For AlP (zinc blende), the biaxial strain in the (110) plane is sought at which the density equals 2.219 g/cm³ within 0.006 g/cm³. The search uses PBE as implemented in GPAW. Calculations can be run only at the following settings: -1.2, 0, +1.2 and +2.4 %.

At 0 %, the starting point, the result is 2.299 g/cm³. The value so far is too high. Since stretching a crystal usually lowers its density, the next setting lies on the side this indicates, and +1.2 % gives 2.261 g/cm³. On a linear estimate from the two most recent runs, the target lies near +2.5 %. A run at +2.4 %, the nearest available setting, gives 2.222 g/cm³. This is within tolerance of the target, so the search ends here.